Unnamed-code calculations with rVV10 guide the search. The target is a mean nearest-neighbour distance of 3.1119 Å for Bi2Te2Se (R-3m), within 0.0005 Å. We vary the strain along [1-100] under uniaxial stress. We can run the calculation only at -1.5, -0.75, 0, +0.75 and +1.5 %.

At +0.75 % the calculation gives 3.1128 Å. Physics points the way here: stretching a crystal usually moves its atoms apart. With the value too high, we pick 0 %. The result is 3.1116 Å. This lies within the tolerance of the target, so the search ends. An interpolation gives about +0.187 % for exactly 3.1119 Å.